Using PBEsol in Quantum ESPRESSO, I looked for the biaxial strain in the (110) plane that brings the bulk modulus of AlAs (zinc blende) to 65.6 GPa, to within 0.5 GPa. Keep in mind that we can run it at -0.75, 0, +0.75 and +1.5 %, and at no other setting.

The first run, at 0 %, gave 72.3 GPa. That is too high, and from one run alone it isn't clear which way to go, so the second run was at +0.75 %. It gave 69.1 GPa. Drawing a straight line through the last two results puts the target at roughly +1.57 %. The closest setting I could use was +1.5 %, and it gave 65.9 GPa. This result is close enough to 65.6 GPa, so no further runs are needed. The search took three runs in total.